### Finding the biaxial strain in the (0001) plane that gives Se (P3_121) a chosen strain normal to the plane

The target is a strain normal to the plane of -0.6 % for Se (P3_121), within 0.1 %, and the variable to adjust is the biaxial strain in the (0001) plane. Each run was a calculation with PBE+D3(BJ) in GPAW. For this part of the report, the only settings that could be modelled were -2.4, -1.2, +1.2 and +2.4 %.

The first run, at +2.4 %, gives -1.3 %. It is known that a crystal that is stretched in a plane usually gets thinner across it. As the result up to this point was too low, this pointed towards +1.2 %, which gave -0.7 %. As this falls within the tolerance, no further runs were needed.